To find which of 12 crystals that contain cadmium reaches a maximum zone-centre phonon frequency without LO shift of 233.6 cm⁻¹ within 10.0 cm⁻¹, we ran PET-OMat-S calculations in UPET 0.3.1, one candidate at a time. Values of mean nearest-neighbour distance for all candidates were available from earlier calculations:

| candidate | mean nearest-neighbour distance (Å) |
|---|---|
| Mg2BeCd2HgSe6 (Pm) | 2.5011 |
| GaCd6Bi (R-3m) | 3.0512 |
| Cd3Hg3P4 (P-42m) | 2.7302 |
| Sr2Cd5Pt5 (P-6m2) | 2.8839 |
| CdSnSeS (Pmm2) | 2.6831 |
| MgCdTeSe (Pmm2) | 2.6927 |
| ZnCdSe2 (P3m1) | 2.5387 |
| LiCdBi (P4/nmm) | 3.0429 |
| Cd5Se4S (R3m) | 2.6503 |
| CdNiSi2O6 (C2/c) | 1.7388 |
| Cd2BiAsS6 (P-31m) | 2.5261 |
| CdPbSe2 (P4/mmm) | 2.9994 |

We used a trend from earlier results for crystals that contain cadmium: those with a larger mean nearest-neighbour distance mostly have a lower maximum zone-centre phonon frequency without LO shift. We started with Cd2BiAsS6, which gave 310.2 cm⁻¹. Too high. The next candidate, Cd5Se4S, had a larger mean nearest-neighbour distance of 2.6503 Å and came out at 257.9 cm⁻¹. Joining the last two results by a straight line gave a mean nearest-neighbour distance of about 2.7080 Å. We took MgCdTeSe, the nearest remaining candidate at 2.6927 Å, and got 254.3 cm⁻¹. The value was above the target. We moved to a larger mean nearest-neighbour distance and took Sr2Cd5Pt5 (2.8839 Å), which gave 222.6 cm⁻¹. A straight line through the last two results put the target at a mean nearest-neighbour distance of about 2.8176 Å. The nearest remaining candidate was Cd3Hg3P4 (2.7302 Å), which gave 234.8 cm⁻¹. That matched the target of 233.6 cm⁻¹, and no further crystals were checked.